**Matching a target density across crystals of space group R-3m that contain arsenic**

Among 12 crystals of space group R-3m that contain arsenic, we look for a density of 5.95 g/cm³, within 0.10 g/cm³. One candidate at a time, r2SCAN calculations in the unnamed code give the density. For each candidate we already know the mean atomic mass, as listed below.

| candidate | mean atomic mass (u) |
|---|---|
| Sc2AsO | 45.21 |
| K4CdAs2 | 59.81 |
| AgAsSe2 | 85.18 |
| Ga2AsP | 61.34 |
| Sc2AsS | 49.22 |
| MgSn2As2 | 82.31 |
| In2AsP | 83.88 |
| MgIn2As2 | 80.76 |
| Ti2AsC | 45.67 |
| NaCd4As3 | 87.17 |
| Al2AsP | 39.96 |
| KAsO2 | 36.50 |

The choice of candidates follows earlier results for crystals of space group R-3m that contain arsenic, in which those with a higher mean atomic mass mostly show a higher density.

We begin with K4CdAs2 and obtain a density of 2.58 g/cm³. This is too low, so we move to a crystal with a higher mean atomic mass: NaCd4As3, with 87.17 u. It gives 5.89 g/cm³. That makes this crystal the one we want, and we stop here.